## ScTeCl (single layer): setting the film height by biaxial strain in its plane

We want to know at what biaxial strain in its plane the film height of ScTeCl (single layer) comes to 3.125 Å, give or take 0.005 Å. To find out, we run PBEsol in SIESTA 5.4.2. The available settings are 0, +1, +2 and +3 %. Nothing in between can be computed.

Our starting point is +2 %, with a result of 3.094 Å.

The value is below the target, but from a single run we cannot tell the direction. A second run at 0 % gives 3.159 Å.

Fitting a straight line to the last two points gives about +1.0 %. The closest setting we can use is +1 %, with a result of 3.127 Å.

This value is close enough to the target, and we stop after three runs.